There are 11 crystals that contain lanthanum to choose from, and the target is a degree of spin polarisation near the Fermi level of 58 %, within 2 %. Each candidate gets its own r2SCAN calculation in VASP 6.6.1.

Earlier calculations already give the volume per atom of each candidate, as the table shows.

```
candidate,structure,volume per atom (Å³)
La2ScRuO6,I4/m,12.776
LaNi4Au,P-6m2,15.546
La2AlRuO6,I4/m,11.679
LaFeCo,Imma,17.257
NaLaRu2O6,P4/mmm,12.038
LaTiRuSnO6,F-43m,12.173
KLaRu2O6,Imm2,12.153
LaFe5,P6/mmm,15.857
LaNi5,P6/mmm,13.980
La2InRuO6,I4/m,13.230
LaNi4Cu,P-6m2,14.216
```

Among crystals that contain lanthanum, a larger volume per atom has mostly gone together with a lower degree of spin polarisation near the Fermi level in earlier results, and that pattern guides the search.

1. To begin, LaFeCo is calculated. Its degree of spin polarisation near the Fermi level is 48 %.
2. To bring the value up, a crystal with a smaller volume per atom is chosen: LaNi4Au, at 15.546 Å³. It gives 57 %.

This is the crystal the search was looking for, found after two runs.